At which biaxial strain in the (0001) plane does the volume per atom of TaMnB4 (R3m) reach 8.92 Å³, within 0.03 Å³? We answer this with PBEsol calculations in GPAW. The calculations are limited to a fixed set of settings, namely -2, -1, 0, +1 and +2 %.

The first run, at 0 %, gives 8.67 Å³. It is well established that stretching a crystal usually gives it more volume. With the current value too low, the sensible next choice is +1 %, and it yields 8.79 Å³. A straight line through the last two runs reaches the target at about +2.1 %. The nearest available setting is +2 %, which gives 8.93 Å³. That is within the tolerance, so the search stops here.